The question is at which biaxial strain in the (0001) plane the minimum direct gap of YSc2N3 (P-3m1) reaches 1.148 eV, within 0.002 eV. We answer it with SCAN calculations in VASP. We used structures already relaxed with PBE and did not relax them again. The settings we can actually compute are -2.4, -1.6, -0.8 and 0 %, and no others.

Starting from 0 %, we obtain 1.152 eV.

The first run used an end of the available range and gave a value above the target. Only settings on one side remain, so -1.6 % is run next. It gives 1.076 eV.

Since -1.6 % and 0 % bracket the target, the next run is at -0.8 %, between them: 1.141 eV.

-0.8 % and 0 % are neighbouring settings, and the target of 1.148 eV lies between their results. Neither result is within the tolerance, though. The closer one is 0 %, at 1.152 eV. A straight line between the two results reaches 1.148 eV at about -0.29 %.